Calculations with PET-OMat-S in UPET are used to find the pressure at which the volume per atom of YTaPb2O6 (P4/mmm) comes to 14.413 Å³, within 0.070 Å³. For this question, results can be obtained at 0, 4, 8 and 12 GPa only.

A first run was made at 0 GPa, giving 15.002 Å³. The result so far is too high. Given that pressure lowers the volume per atom, the appropriate next setting is 4 GPa, and the value obtained with it is 14.604 Å³. The direction of the last step was correct, but it did not go far enough. At 8 GPa, further on, 14.257 Å³ was obtained. Neither 4 GPa nor 8 GPa gives a result within the tolerance, although the target of 14.413 Å³ lies between their results and no setting exists between them. The setting 8 GPa comes closest, with 14.257 Å³. A linear estimate puts the target at about 6.2 GPa.